**Search for a given longitudinal speed of sound among crystals that contain phosphorus**

To find which of 11 crystals that contain phosphorus came to a longitudinal speed of sound of 3.52 km/s, within 0.10 km/s, candidates were calculated singly in SevenNet with SevenNet-0. The following table gives the known mean atomic mass of each candidate.

<table>
<tr><th>candidate</th><th>mean atomic mass (u)</th></tr>
<tr><td>Al4AsP3 (Pm-3m)</td><td>34.47</td></tr>
<tr><td>ZnAgPO4 (I-4)</td><td>38.32</td></tr>
<tr><td>AlMo4P2C (P-3m1)</td><td>60.59</td></tr>
<tr><td>Sr2Pd4BiAsP2 (Amm2)</td><td>94.68</td></tr>
<tr><td>GaIn6P7 (R3m)</td><td>69.68</td></tr>
<tr><td>Ta2NbP3 (Amm2)</td><td>91.29</td></tr>
<tr><td>Ga4InSb4P (Cm)</td><td>91.17</td></tr>
<tr><td>CuPTe2 (P-4m2)</td><td>87.43</td></tr>
<tr><td>Al2In4Sb5P (P3m1)</td><td>96.08</td></tr>
<tr><td>Mg2Ge2AsP3 (C2)</td><td>45.21</td></tr>
<tr><td>GaInP2 (P-4m2)</td><td>61.62</td></tr>
</table>

Among crystals that contain phosphorus, a higher mean atomic mass had mostly gone with a lower longitudinal speed of sound in earlier results. The choice was guided by this.

The calculation for Ta2NbP3, the starting candidate, gave 5.47 km/s. The result was too high, so a crystal with a higher mean atomic mass was taken next: Al2In4Sb5P, whose mean atomic mass is 96.08 u. It gave 3.46 km/s. This was the crystal sought, and the search ended after two runs.